Finding the strain along [010] under uniaxial stress that gives Sc2S3 (C2/m) a set volume per atom

Which strain along [010] under uniaxial stress gives Sc2S3 (C2/m) a volume per atom of 21.58 Å³, within 0.01 Å³? Runs with PBE in SIESTA settle it. Runs can be done only at -1, -0.5, 0, +0.5 and +1 %.

The run at -0.5 % comes first and returns 21.39 Å³.

The current result is too low. Because stretching a crystal usually gives it more volume, the step goes to 0 %. It gives 21.45 Å³.

From a straight line through the last two points, the target lies at about +1.08 %. At +1 %, the nearest available setting, the run gives 21.58 Å³.

The result is close enough to 21.58 Å³, and the search ends here.